Finding the share of Si replaced by Sn that gives NiSi (P2_13) a target lattice parameter a

At which share of Si replaced by Sn does the lattice parameter a of NiSi (P2_13) come to 4.508 Å, within 0.009 Å? To answer this, r2SCAN calculations are run in the unnamed code at several settings. Calculations are possible at 0, 6.25, 12.5 and 25 %. Settings in between these values are not covered.

The search starts at 12.5 %, where the result is 4.552 Å.

The result lies above the target. With only one run, the direction is not yet known, so the next run is placed at 6.25 %. It gives 4.508 Å. This result is within the tolerance, so the search ends here.